The task is to find, among 11 crystals that contain cadmium, one with a longitudinal speed of sound of 3.92 km/s within 0.10 km/s. Candidates are calculated one after another using SevenNet-l3i5 in SevenNet 0.13.0. The table below lists the volume per atom of every candidate, taken from earlier calculations.

| candidate | structure | volume per atom (Å³) |
|---|---|---|
| SrCd2F6 | P-3m1 | 14.77 |
| CdPtCl6 | R-3 | 23.46 |
| Cd4Te2SeS | P3m1 | 32.14 |
| CdGe2Te3 | P-3m1 | 27.63 |
| CdPb5Se2S4 | C2/m | 27.05 |
| CdPbF4 | P4/mmm | 15.83 |
| ZnAl4CdO8 | F-43m | 10.33 |
| MgIn4CdO8 | F-43m | 13.93 |
| Cs2CdF4 | I4/mmm | 22.26 |
| CdGeN2 | R3m | 13.98 |
| CdHg4S5 | Imm2 | 26.96 |

Earlier results for crystals that contain cadmium show that those with a larger volume per atom mostly have a lower longitudinal speed of sound, and we use this to guide the choice.

We start with CdPb5Se2S4. Its longitudinal speed of sound is calculated to be 3.15 km/s. The result is below the target, so we move to a crystal with a smaller volume per atom. We choose CdPtCl6 (23.46 Å³), which gives 3.12 km/s. This result for CdPtCl6 goes against the rule of thumb, moving away from the target. The volume per atom is evidently not the only factor, so the search goes on. To bring the value up, we pick a crystal with a smaller volume per atom: Cs2CdF4, at 22.26 Å³. This gives 3.18 km/s. Too low. A smaller volume per atom should help, so SrCd2F6 is next, with a volume per atom of 14.77 Å³. It gives 4.75 km/s. The result is above the target, so we move to a crystal with a larger volume per atom. We choose CdPbF4 (15.83 Å³), which gives 3.87 km/s. The target of 3.92 km/s is met within the tolerance, so this is the crystal we wanted.